Selecting one of the crystals that contain cobalt by its volume per atom

Target: a volume per atom of 9.0 Å³, within 0.2 Å³. Candidates: 12 crystals that contain cobalt. Each is calculated with PBE in VASP, one at a time. We already have the mean atomic mass for every candidate, as follows.

```
candidate            mean atomic mass (u)
FeCo3Pt3Mo (P-4m2)                 114.23
Ti2MnCo (P4/mmm)                    52.40
Fe5Co4Ni3Pt2 (P4mm)                 77.23
MnAlCoMo (P-43m)                    59.20
Mg2CoIr5B2 (P4/mbm)                109.03
Er2Co3Tc (P6_3/mmc)                101.39
Co3PtTe4 (P2/m)                    110.28
Co2C (Pnnm)                         43.29
Ta8CoNi3 (P422)                    140.22
CoAs (NiAs type)                    66.93
Co4NiCu (Cm)                        59.66
CoAgW2 (Pmmm)                      133.62
```

Earlier results for crystals that contain cobalt show that those with a higher mean atomic mass mostly have a larger volume per atom. This guides the choice. We start with Mg2CoIr5B2, which gives 13.0 Å³. To bring the value down, a crystal with a lower mean atomic mass is chosen. This is MnAlCoMo (59.20 u), which gives 12.7 Å³. This is too high. A crystal with a lower mean atomic mass is next: Co2C, with 43.29 u. It gives 9.1 Å³. That is within the tolerance, so this crystal is the one sought. The search took three runs.